# Volume per atom of Mn2Sb (P4/nmm) as a function of biaxial strain in the (001) plane

Goal: find the biaxial strain in the (001) plane at which Mn2Sb (P4/nmm) has a volume per atom of 15.88 Å³, within 0.04 Å³. We use SevenNet-l3i5 calculations in SevenNet 0.13.0. The data set covers -2.4, -1.6, -0.8 and 0 % and no other settings.

First run: at 0 %, 16.63 Å³. The last value was too high. It is known that stretching a crystal usually gives it more volume. The next run therefore uses -0.8 %, and the result is 16.40 Å³.

By a straight line through the last two points, the target lies at about -2.61 %. Nearest setting: -2.4 %. Result: 15.90 Å³. That is within the tolerance. In total the search took three runs.